At which biaxial strain in the (0001) plane does ZnSe (wurtzite) reach a density of 4.89 g/cm³, within 0.01 g/cm³? We determine this by PBE calculations with GPAW. Keep in mind that calculations are possible at 0, +1, +2 and +3 % and at no other settings.

The first run, at 0 %, gives 5.10 g/cm³. Known from physics: stretching a crystal usually lowers its density. With the current value too high, the search moves to +1 % and obtains 5.03 g/cm³.

A straight line through the last two runs reaches the target at about +3.0 %. The nearest available setting is +3 %, which gives 4.89 g/cm³. With this, the target of 4.89 g/cm³ is met within the tolerance, and the search stops.